### Candidates from crystals that contain tellurium with a target minimum direct gap

Among 14 crystals that contain tellurium, a minimum direct gap of 2.3 eV (tolerance 0.1 eV) is sought. Each candidate is calculated in turn with PBE using VASP. From earlier calculations, the formation energy values are as follows.

```
candidate    structure  formation energy (eV/atom)
Sc2PbTe4          Pnma                       -0.96
MgCdTe2         Pmn2_1                       -0.66
MgPb2TeO6        Fm-3m                       -1.46
MgTe          wurtzite                       -0.88
Zn2HgTe3          Imm2                       -0.36
NaLiCu2Te2       P-3m1                       -0.51
K6SbPTe8          Amm2                       -0.64
ZnCd3Te2Se2       Cmm2                       -0.53
InSbTe3             Cc                       -0.13
SrLi3InTe4       P-43m                       -0.76
Mg4TeSe3           R3m                       -1.14
CaZnTe2           R-3m                       -0.82
Na4PbTeC           R3m                        0.09
YInTe3              Cc                       -0.76
```

Among crystals that contain tellurium, a higher formation energy mostly goes with a smaller minimum direct gap, according to earlier results. The search uses this.

The first candidate is YInTe3, with a calculated minimum direct gap of 0.6 eV. The result falls short of the target. Next is a crystal with a lower formation energy, Mg4TeSe3 (-1.14 eV/atom), which gives 1.5 eV. The value is below the target, so MgPb2TeO6 comes next. Its formation energy, -1.46 eV/atom, is lower, and its result is 2.3 eV. The target value 2.3 eV is met by this crystal, and the search stops.